This search aims to find which of 12 crystals with the bcc structure reaches a Fermi velocity of 3.3 ×10⁵ m/s, to within 0.5 ×10⁵ m/s. The calculations use WC in Quantum ESPRESSO, one crystal after another.

What earlier calculations tell us about the volume per atom of the candidates is summarised in this table.

| candidate | volume per atom (Å³) |
|---|---|
| Fe | 10.91 |
| W | 15.82 |
| Nb | 17.63 |
| Cs | 110.74 |
| In | 25.93 |
| Na | 36.96 |
| Ni | 10.49 |
| Rb | 88.17 |
| Ti | 16.58 |
| Co | 10.64 |
| K | 69.41 |
| Sn | 26.15 |

For crystals with the bcc structure, previous calculations show that those with a larger volume per atom usually also have a higher Fermi velocity, and the search makes use of this trend.

First in line is Na, with a calculated Fermi velocity of 10.7 ×10⁵ m/s. Being too high, the result points towards a smaller volume per atom, so Ni is tried next. Its volume per atom is 10.49 Å³, and it yields 2.6 ×10⁵ m/s. A straight line through the last two results puts the target at a volume per atom of about 12.78 Å³. Of the crystals left, Fe comes closest with 10.91 Å³, and it gives 4.1 ×10⁵ m/s. That is too high, so the next candidate should have a smaller volume per atom: Co, with 10.64 Å³. It gives 3.2 ×10⁵ m/s. That is within the tolerance, so this crystal is the one the search was looking for, found after four runs.